The aim here is to find the pressure at which AlRu (CsCl type) has an elastic constant C11 of 309 GPa, within 3 GPa, using PET-OMAD-S calculations in UPET. The permitted settings are fixed at 0, 3, 6 and 12 GPa, and no other values can be requested.

A first calculation at 12 GPa returns 370 GPa.

The first run used a setting at the end of the available range, and its result was too high. Only settings on one side therefore remain, and the next to try is 6 GPa, which gives 334 GPa.

The last two runs, joined by a straight line, point to about 1.8 GPa. Running at the nearest available setting, 3 GPa, gives 317 GPa.

The change was in the right direction but too small, so we go further, to 0 GPa, which yields 300 GPa.

No setting meets the tolerance. The target of 309 GPa lies between the results for the neighbouring settings 0 GPa and 3 GPa, but neither is close enough. The nearer is 3 GPa, at 317 GPa. A straight line between the two results reaches the target at about 1.6 GPa.